### Searching crystals that contain gallium for a given band gap

Which of these 14 crystals that contain gallium has a band gap of 2.21 eV, within 0.09 eV? We find out by calculating band gap for one candidate after another with LAK in VASP. The atomic positions and cells were relaxed with PBEsol first.

We already have the mean atomic mass for every candidate, listed below.

```
candidate,structure,mean atomic mass (u)
NbGa2Ni9,P4/mmm,63.38
Ga4Sb3As,R3m,89.89
Y6AlGaN8,P3m1,46.39
GaIn4As3P2,Imm2,81.57
LaGaO3,I4/mcm,51.33
Ga2Ag2SeS3,Fmm2,66.29
Ga2In2BiSbP2,P3m1,95.22
GaBAs2,R3m,57.59
LiHf2GaO6,Pmm2,52.96
Ga2Cd3Pt3,Pmm2,132.74
GaAlP2,P3m1,39.66
Ga5Sb2As2P,R3m,77.30
GaInS2,Pmn2_1,62.17
Ga4As3P,R3m,66.83
```

In crystals that contain gallium, the trend from earlier results is that the band gap is mostly smaller where the mean atomic mass is higher. We'll let that guide the choice.

The first candidate is LaGaO3, which gives 4.12 eV.

The value being too high, the search turns to Ga4Sb3As, which has a higher mean atomic mass (89.89 u). Its calculated value is 0.00 eV.

The linear estimate from the last two results says mean atomic mass should be about 69.21 u. We take Ga4As3P, with 66.83 u, the closest left, and get 1.64 eV.

Fitting a straight line through the last two results, we'd want a mean atomic mass of roughly 58.82 u. GaBAs2 comes closest among the rest at 57.59 u. It gives 0.83 eV.

So GaBAs2 took us further from the target, even though mean atomic mass said otherwise. Mean atomic mass is only a rough guide, and the search continues. Since the result is below the target, we pick LiHf2GaO6 with its lower mean atomic mass of 52.96 u. That gives 2.23 eV.

That matches the target of 2.21 eV within the tolerance, so this crystal is the one we wanted.